The goal is to find, among 16 crystals of space group P-43m, a crystal whose formation energy is −2.87 eV/atom to within 0.10 eV/atom. The formation energy was computed with rSCAN in VASP, candidate by candidate.

The mean atomic mass is already known for every candidate:

```
candidate    mean atomic mass (u)
InB3N4                       25.4
GaB3P4                       28.3
InAu4Pd7                    137.3
LiBF4                        15.6
Al4Sb3As                     68.5
GaIn3P4                      67.3
In4SbAs3                    100.7
Al3GaP4                      34.3
Al4SbAs3                     56.8
LiAlF4                       18.3
Ta4Fe4BiSb3                 126.8
In7Au4Pd                    141.5
ScB3N4                       16.7
In3BP4                       59.9
LiGaF4                       25.4
Na2Cd3Te4                    99.3
```

Earlier results for crystals of space group P-43m show that a higher mean atomic mass mostly goes with a higher formation energy, so that's a useful guide for picking the next candidate. The first candidate is Al4Sb3As, and its formation energy comes out at −0.34 eV/atom. That's above the target. Next is LiBF4, whose mean atomic mass is lower at 15.6 u, and it gives −3.14 eV/atom. The linear estimate from the last two results is a mean atomic mass of about 20.7 u. LiAlF4 comes closest among those left, with 18.3 u, and gives −3.57 eV/atom. LiAlF4 went in the opposite direction to what the mean atomic mass suggested, so the mean atomic mass is only a rough guide. Since the result is below the target, I picked a crystal with a higher mean atomic mass, Al3GaP4 with 34.3 u, and got −0.70 eV/atom. Too high. Moving to a lower mean atomic mass, the next candidate is LiGaF4 (25.4 u), which gives −2.91 eV/atom. This one meets the target of −2.87 eV/atom, so the search ends here after five runs.